### Which biaxial strain in the (0001) plane brings GaIn3N4 (P3m1) to the wanted strain normal to the plane

I searched for the biaxial strain in the (0001) plane at which the strain normal to the plane of GaIn3N4 (P3m1) is 0.31 %, give or take 0.06 %, using PET-OMat-S in UPET 0.3.1. The setup allows runs at -1, -0.5, +0.5 and +1 %, but not at any other setting.

The first run, at +1 %, gave -0.63 %.

With the current value too low, and given that a crystal that is stretched in a plane usually gets thinner across it, the sensible next step was -0.5 %. It produced 0.31 %. That was close enough, so the search ended after two runs.